The target is a density of states near the Fermi level of 0.21 states/eV per atom, within 0.03 states/eV per atom. There are 9 crystals that contain iridium to choose from. Candidates are calculated one by one, using PBEsol in Quantum ESPRESSO.

For each candidate, the mean nearest-neighbour distance has already been calculated. The values are collected below.

```
candidate	structure	mean nearest-neighbour distance (Å)
LaIrGe	I4_1md	2.6544
Be2AlGaIr4	R-3m	2.4885
CoPtIr2Si4	Pm	2.3511
Cu3Ir	I4/mmm	2.5683
YIr2Si2	I4/mmm	2.5298
NiPd2IrSi4	Pm	2.3661
RhIr3	I4/mmm	2.6986
CuAgIrRu	P3m1	2.6266
PtIr3	P6_3/mmc	2.7096
```

Among crystals that contain iridium, a larger mean nearest-neighbour distance mostly goes with a higher density of states near the Fermi level. Earlier results show this. We use it to pick the next candidate.

LaIrGe is calculated first. The result is 0.52 states/eV per atom.

The value is too high. The next crystal, Cu3Ir, has a smaller mean nearest-neighbour distance: 2.5683 Å. It gives 0.81 states/eV per atom.

Against the rule of thumb, Cu3Ir moved the result away from the target. The mean nearest-neighbour distance is not the only factor. The search continues. Since the value is above the target, the next candidate has a smaller mean nearest-neighbour distance: NiPd2IrSi4 at 2.3661 Å, giving 0.23 states/eV per atom.

The search ends here. This crystal is the one sought.